The task is to find the pressure at which KMgF3 (cubic perovskite) has a lattice parameter a of 3.954 Å. A deviation of 0.007 Å is allowed. Each run uses PET-OMat-S in UPET. The runs are limited to 0, 3, 6 and 9 GPa.

At 0 GPa, the first run gives 4.053 Å.

So far the result is too high. Since pressure usually shortens the lattice parameters, we move to 6 GPa. The result is 3.952 Å. The value lies within the tolerance. We stop after two runs.